Using GPAW with PBEsol, we search for the share of Te replaced by S that brings the lattice parameter b of MgCd3Te2Se2 (Pm) to 4.4316 Å within 0.0100 Å. Only the settings 0, 25, 50, 75 and 100 % are admissible for the calculations.

We start at 50 % and obtain 4.3028 Å.

Too low, but a single point leaves the direction open, so a second run follows at 0 %. It yields 4.4246 Å. The result is close enough to the target of 4.4316 Å, so no further runs are needed.